### Searching over the share of Hf replaced by Ti for a wanted lattice parameter a of Hf3SnO8 (P3m1)

Which share of Hf replaced by Ti gives Hf3SnO8 (P3m1) a lattice parameter a of 6.302 Å? A result within 0.020 Å counts as a hit. Runs are made with PBEsol in VASP. The runs are limited to 0, 33.3, 66.7 and 100 %.

A first run at 33.3 % gives 6.198 Å. This value is too low. One run does not show which way to go. So we make a second run at 100 %. It gives 5.992 Å. The last change made things worse. The next setting is 0 %, on the opposite side. It yields 6.306 Å. This value is close enough to the target. No further runs are needed. By interpolation between the runs, the value 6.302 Å lies at about 1.2 %.